### Tuning the uniaxial stress of SiGe (P3m1) by strain along [0001] under uniaxial stress

The aim was to find the strain along [0001] under uniaxial stress at which the uniaxial stress of SiGe (P3m1) reached -3.13 GPa, within 0.30 GPa. This was done with Tersoff calculations in LAMMPS. Runs could be performed only at -2, -1, +1 and +2 %.

At -1 %, the first run gave -1.63 GPa. The value so far was too high. Since more stretching needs more tensile stress, the next run used -2 %, which gave -3.29 GPa. The search was therefore finished, having reached -3.13 GPa within the tolerance.